Finding among crystals that contain tin a crystal with a target band gap

The exercise asked which of 11 crystals that contain tin had a band gap of 1.2 eV, within 0.2 eV. The band gap was calculated with PBEsol+D3 in GPAW, one candidate at a time. Before these calculations, the crystal structures had been relaxed with HSE06.

For every candidate, the mean atomic mass had been known beforehand. The table below gave it.

| candidate | structure | mean atomic mass (u) |
|---|---|---|
| ZnBeGeSnP4 | I-4 | 48.70 |
| ZnBeGeSnP4 | Aem2 | 48.70 |
| ZnBeGeSnP4 | Ama2 | 48.70 |
| Li2SnF6 | P321 | 27.40 |
| ZnSnO3 | R3c | 46.42 |
| SnS2 | Fd-3m | 60.94 |
| Sn3N4 | P6_3/m | 58.88 |
| Li6Si2SnF18 | P3 | 20.68 |
| ZnSnAs2 | I-42d | 83.48 |
| Li6SiSn2F18 | P3 | 24.04 |
| Si3Sn3N8 | Pm | 39.46 |

Earlier data on crystals that contain tin showed a higher mean atomic mass mostly paired with a smaller band gap. The next candidate was chosen with this in mind. We began with Si3Sn3N8 and obtained 1.6 eV. Being too high, the result led to the choice of ZnSnO3, a crystal with a higher mean atomic mass of 46.42 u, which yielded 1.3 eV. With the value inside the tolerance around the target of 1.2 eV, this crystal was the answer, found after two runs.